Among 13 crystals of space group C2/c, we seek a band gap of 3.691 eV, allowing a deviation of 0.200 eV. Calculations with SCAN in VASP proceed one candidate at a time. We take the crystal structures from relaxations carried out beforehand with r2SCAN.

For every candidate the mean atomic mass is already known. The table gives it.

```
candidate,mean atomic mass (u)
Ta2VC3,74.81
Al2Ge2O7,28.29
Cu2PbO2,73.26
BaN2,55.11
Ta3NbN4,86.47
ZrTa2C3,81.53
HfSnS4,70.91
Al2SiO5,20.26
Ta2O5,63.13
NaNbO3,32.78
ZnSi2SnO6,33.63
KSbS2,56.24
Hf2N2O,80.20
```

The choice of the next candidate follows a trend seen in earlier results for crystals of space group C2/c: a higher mean atomic mass mostly comes with a smaller band gap.

1. For Hf2N2O, our first candidate, the calculation yields 2.455 eV.
2. Since the result falls short of the target, the next candidate has a lower mean atomic mass. We take HfSnS4 (70.91 u) and find 1.181 eV.
3. Here HfSnS4 departs from the expected trend and moves away from the target, so more than the mean atomic mass matters. The search continues. Since the result falls short of the target, the next candidate has a lower mean atomic mass. We take ZnSi2SnO6 (33.63 u) and find 3.587 eV.

This crystal matches the target 3.691 eV and ends the search after three runs.